The task is to find the biaxial strain in the (0001) plane at which C (P6_3/mmc) has a maximum zone-centre phonon frequency without LO shift of 1498.4 cm⁻¹, to within 9.0 cm⁻¹. The calculations use LDA in Quantum ESPRESSO 7.5. The available settings are 0, +1, +2 and +3 %, and no others can be used for a run.

The starting run at 0 % comes out at 1560.8 cm⁻¹.

With the first run at one end of the range giving too high a value, the search can only continue toward the other end. The next step is +2 %, which yields 1445.0 cm⁻¹.

A linear estimate from the last two runs puts the target near +1.1 %. We run at +1 %, the closest available setting, and get 1502.1 cm⁻¹.

That is within the tolerance, and the search ends here.